### Search over share of Th replaced by La for a target maximum zone-centre vibration frequency of Th2Zn (I4/mcm)

The aim is a maximum zone-centre vibration frequency of 216.4 cm⁻¹ for Th2Zn (I4/mcm), within 3.0 cm⁻¹, and the share of Th replaced by La needed for it is determined by calculation (PBEsol, the unnamed code). For this question, results can be obtained at 0, 25, 50, 75 and 100 % only.

A first run was made at 50 %, giving 182.5 cm⁻¹. This value is too low, and from a single run the direction of the correction cannot be told, so a second run was made at 75 %. It gave 199.8 cm⁻¹. A straight line through the last two runs reaches the target at about 99 %. The nearest available setting, 100 %, was run next and gave 215.8 cm⁻¹. The value is accepted, since it falls within the tolerance of the target. The search ends after three runs.